The task is to find the biaxial strain in the (001) plane at which RbCaInP2 (P-4m2) has a strain normal to the plane of -0.741 %, within 0.200 %, using MACE-MPA-0 calculations in MACE 0.3.16. The search is confined to -2.4, -1.2, +1.2 and +2.4 %, as these are the only settings at which runs can be made.

To begin with, a calculation at +2.4 % yields -1.318 %. The result so far is too low, and physics points the way: a crystal that is stretched in a plane usually gets thinner across it. Moving accordingly to -1.2 % gives 0.841 %. Drawing a straight line through the last two results points to roughly +1.4 %. The closest setting on offer, +1.2 %, yields -0.690 %. That meets the target within the tolerance, so no further runs are needed.